Solution: the pressure needed for a given density of SrRuO3 (Cmcm)

At which pressure does the density of SrRuO3 (Cmcm) reach 6.8 g/cm³, within 0.1 g/cm³? Calculations with PBEsol in VASP answer this. Keep in mind that the crystal can be computed at 0, 5, 10 and 20 GPa only.

The search begins with a run at 0 GPa, which gives 6.6 g/cm³.

It is known that pressure raises the density. Since the value so far is too low, this points the search toward 5 GPa, and that setting gives 6.8 g/cm³. That result is close enough to 6.8 g/cm³, and the search stops after two runs.